The question is at which biaxial strain in the (110) plane the band gap of ZrTi3O8 (P-4m2) reaches 3.48 eV, within 0.01 eV. It is answered by calculations with HSE06 in VASP. Before these calculations, the structures were relaxed with r2SCAN. At settings other than -3.6, -2.4, -1.2 and 0 %, no runs could be done.

The calculation at 0 % serves as a starting point and gives 3.57 eV. The value from the first run is too high, and that run used the extreme setting. Accordingly, the search continues on the one remaining side with −2.4 %, which gives 3.48 eV. This result is close enough to the target of 3.48 eV, so the search stops here, after two runs in total.